The question is at which pressure the density of ZnO (rock salt) reaches 7.174 g/cm³, within 0.020 g/cm³, and PET-OMAD-S calculations in UPET 0.3.1 are used to find it. Runs are only possible at 0, 3, 6 and 12 GPa, so the answer has to come from one of those settings.

At 0 GPa, the first result is 6.955 g/cm³.
The value so far is too low, and since pressure raises the density, the next setting to try is 3 GPa, which gives 7.068 g/cm³.
Following a linear estimate based on the last two runs, the target lies near 5.8 GPa. The nearest available choice, 6 GPa, gives 7.169 g/cm³.
The result is within the tolerance, which ends the search after three runs.

To keep track of everything, I have put all the runs in one table, in the order they were done.

| pressure (GPa) | density (g/cm³) |
|---|---|
| 0 | 6.955 |
| 3 | 7.068 |
| 6 | 7.169 |